Finding the share of Si replaced by Ge that gives Si5SnC6 (Cm) a chosen mean nearest-neighbour distance

We look for the share of Si replaced by Ge that brings the mean nearest-neighbour distance of Si5SnC6 (Cm) to 1.9853 Å, within 0.0030 Å, using GFN1-xTB calculations in tblite. The accessible settings are limited to 0, 20, 60, 80 and 100 %.

Starting at 0 %, the result is 1.9243 Å. The value from the first run, taken at an end of the range, is too low. This leaves the settings on one side only, and 20 % comes next, giving 1.9290 Å. The step helped but did not reach the target. A run further on, at 60 %, yields 1.9425 Å.

The last step went the right way but not far enough. The next run, at 80 %, gives 1.9598 Å. Since the last step fell short, the search goes on to 100 %, which gives 1.9866 Å. The result is close enough to 1.9853 Å, and the search is complete after five runs.

All runs described above, in the order they were made:

| share replaced (%) | mean nearest-neighbour distance (Å) |
|---|---|
| 0 | 1.9243 |
| 20 | 1.9290 |
| 60 | 1.9425 |
| 80 | 1.9598 |
| 100 | 1.9866 |